The question addressed is which of 10 crystals of space group P3_121 has a band gap of 1.249 eV, within 0.300 eV. The band gap is calculated one candidate at a time with HSEsol in VASP 6.6.1. Relaxation of the crystal structures was carried out earlier with PBEsol.

Known values of the mean atomic mass are available for every candidate, as listed here.

```
candidate  mean atomic mass (u)
SnO2                      50.24
GeO2                      34.88
HfO2                      70.16
AlAsO4                    27.65
TiO2                      26.62
HgSe                     139.78
CO2                       14.67
SiO2                      20.03
ZrO2                      41.07
CdSe                      95.69
```

For crystals of space group P3_121, it is known from earlier results that a higher mean atomic mass mostly goes with a smaller band gap. Candidates are chosen with this in mind. A first calculation was made for CO2, giving 8.325 eV. The last result lies above the target, which points to a crystal with a higher mean atomic mass. HgSe, at 139.78 u, produces 1.047 eV. This is the crystal that was looked for, and no further candidates are examined. In total, two runs were required.